The question is at which strain along [010] under uniaxial stress the uniaxial stress of Cu4GeSnTe6 (Cm) reaches 0.424 GPa, within 0.050 GPa. Calculations with PET-OMat-S in UPET 0.3.1 answer it. Values can be obtained at -1, -0.5, +0.5 and +1 %, but not in between.

The first setting is +0.5 %. It gives 0.308 GPa.

The next run uses +1 % and gives 0.559 GPa. This choice follows from the last result, which was too low, and from the fact that more stretching needs more tensile stress.

No setting meets the target of 0.424 GPa. It lies between the results for +0.5 % and +1 %, which are neighbours. Both miss the tolerance. The nearest result is 0.308 GPa, from +0.5 %. Linear interpolation puts the target at about +0.73 %.